### Searching crystals that contain tantalum for a target density of states near the Fermi level

This entry looks for a density of states near the Fermi level of 0.521 states/eV per atom, to within 0.020 states/eV per atom, among 14 crystals that contain tantalum, calculating one candidate at a time with LDA (VWN) in FLEUR MaX-R8.1. The geometries used here come from an earlier relaxation with rev-vdW-DF2. Known mean atomic mass for all candidates:

| candidate | structure | mean atomic mass (u) |
|---|---|---|
| TaSe2 | CdI2 type | 113 |
| TaPtSnS6 | P3m1 | 76 |
| TaWTe4 | P-6m2 | 146 |
| TaCrTe4 | P-6m2 | 124 |
| TaCrS4 | P-6m2 | 60 |
| TiTaTe4 | P-3m1 | 123 |
| TaReSe4 | P2/m | 114 |
| TaCrTe4 | P2/m | 124 |
| TaMoTeSe3 | P3m1 | 107 |
| TaPtTe2S2 | P2/m | 116 |
| TaMoTe2Se2 | P-6m2 | 115 |
| TaMoSeS3 | P3m1 | 75 |
| TiTaS4 | P-3m1 | 60 |
| TaMoSe4 | P2/m | 99 |

Earlier results for crystals that contain tantalum show that those with a higher mean atomic mass mostly have a higher density of states near the Fermi level. This guides the choice among the candidates.

TaWTe4 is calculated first and gives 0.560 states/eV per atom. Too high. Next is TaCrTe4 (P-6m2), which has a lower mean atomic mass (124 u), giving 0.857 states/eV per atom. Moving on, since the result for TaCrTe4 (P-6m2) went away from the target and does not fit the tendency. The mean atomic mass does not settle everything. With the value too high, TaMoSeS3 comes next for its lower mean atomic mass of 75 u, and it gives 0.417 states/eV per atom. Since this falls short, a candidate with a higher mean atomic mass is chosen: TaMoSe4 (99 u), which returns 0.533 states/eV per atom. This is the crystal we were looking for, so the search stops here.